Among 12 crystals that contain oxygen, the search looks for an electronic permittivity of 5.826, allowing 0.100. Each candidate is calculated separately with r2SCAN in the unnamed code.

Earlier calculations give the band gap of each candidate:

```json
[
  {"candidate": "Ba2HfTiO6 (Fm-3m)", "band gap (eV)": 2.899},
  {"candidate": "KLaTi2O6 (Amm2)", "band gap (eV)": 2.316},
  {"candidate": "LaTa3O9 (Pnma)", "band gap (eV)": 3.298},
  {"candidate": "MgTiO3 (P4mm)", "band gap (eV)": 3.412},
  {"candidate": "Y2O3 (R-3c)", "band gap (eV)": 5.057},
  {"candidate": "Rb2KTaNb2O9 (P3m1)", "band gap (eV)": 2.846},
  {"candidate": "LaNbO4 (C2/m)", "band gap (eV)": 3.662},
  {"candidate": "LiHO (R3m)", "band gap (eV)": 5.593},
  {"candidate": "LaInO3 (R-3c)", "band gap (eV)": 3.621},
  {"candidate": "Na2SeO4 (Fddd)", "band gap (eV)": 4.378},
  {"candidate": "LiTaO3 (R-3)", "band gap (eV)": 5.000},
  {"candidate": "Li3PO4 (Pmn2_1)", "band gap (eV)": 6.832}
]
```

Previous results on crystals that contain oxygen indicate that the electronic permittivity is mostly lower when the band gap is larger. This trend directs the search.

First, Rb2KTaNb2O9 is calculated. Result: 4.805.

Below target, so the next candidate is KLaTi2O6, with a smaller band gap of 2.316 eV. It gives 5.772.

The search ends with this crystal.